# Screening crystals that contain oxygen for a chosen minimum direct gap

I look among 14 crystals that contain oxygen for one with a minimum direct gap of 2.012 eV, to within 0.200 eV. Each candidate is calculated in turn with G0W0@PBE in VASP 6.6.1. Structure relaxation was done earlier, with PBEsol. I already have the mean atomic mass for each of them:

| candidate | structure | mean atomic mass (u) |
|---|---|---|
| LaCuSeO | P4/nmm | 74 |
| BaTi2PbO6 | Pmm2 | 54 |
| RbClO3 | R3m | 34 |
| SiGeO4 | C222_1 | 27 |
| ZrHf3O8 | P1 | 63 |
| NaTlO | P6_3mc | 81 |
| ZrO2 | P2_1/c | 41 |
| CdTiO3 | Imma | 42 |
| Ba2ZrTiO6 | P4mm | 51 |
| MgZnO2 | P4/mmm | 30 |
| YAgSO | Pmm2 | 61 |
| CaTa2O6 | P-31m | 55 |
| AlInO3 | R32 | 38 |
| ZrO2 | P4_2/mnm | 41 |

Among crystals that contain oxygen, a higher mean atomic mass has mostly gone with a smaller minimum direct gap in earlier results, so I let the mean atomic mass guide my choice.

For MgZnO2, the first candidate, the minimum direct gap is 4.585 eV.

Too high. I switch to a higher mean atomic mass, choosing Ba2ZrTiO6 at 51 u: 4.074 eV.

Too high, so next a crystal with a higher mean atomic mass: ZrHf3O8, at 63 u. It gives 6.015 eV.

ZrHf3O8 does not follow the guide: its result is further off. So mean atomic mass is not the only thing that matters, and I continue. Since the value is too high, I pick NaTlO, whose mean atomic mass is higher at 81 u. Result: 2.138 eV.

This is the crystal sought. Search finished after four runs.